The question is at which thickness of a film with (110) faces the minimum direct gap of CdTe (zinc blende) reaches 2.11 eV, within 0.04 eV. I answered it with HSE06@PBE calculations in GPAW 26.7.0. I took structures that had already been relaxed with PBE. The runs are limited to 4.7, 7, 9.3 and 11.7 Å.

I started at 11.7 Å. That gives 1.90 eV.

Since the first run already used a setting at the end of the range, there was nowhere to go but back. Its value had been too low. I moved to 7 Å. That run gives 2.13 eV. This is close enough to 2.11 eV. The search ends after two runs.